### Searching crystals of space group Imm2 that contain arsenic for a wanted effective hole mass

This entry searches 13 crystals of space group Imm2 that contain arsenic for one with an effective hole mass of 0.135 mₑ, allowing 0.010 mₑ. I calculate candidates in turn with LDA, using CP2K. Earlier calculations already give the minimum direct gap for every candidate. These values are collected in the following table.

```
candidate	minimum direct gap (eV)
As3N5	1.70
Al2GaSb2As	0.63
AlGa2SbAs2	0.48
Sc2Al2GaAs5	1.00
AlIn4AsP4	0.67
Ga5AsP4	1.42
Al3As2P	1.58
Al2InAs3	1.12
Al2GaIn2As5	0.55
Ga5SbAs2P2	0.45
Ga3AsP2	1.26
Al3Sb2As	1.16
B5SbAs2P2	0.47
```

For crystals of space group Imm2 that contain arsenic, earlier results suggest that a larger minimum direct gap mostly goes with a larger effective hole mass, and the choice of candidates follows this.

Starting with Sc2Al2GaAs5, the effective hole mass is 0.407 mₑ. The result is above the target. I turn to a crystal with a smaller minimum direct gap, Al2GaSb2As (0.63 eV), which gives 0.135 mₑ. That matches the target of 0.135 mₑ, and the search stops after two runs.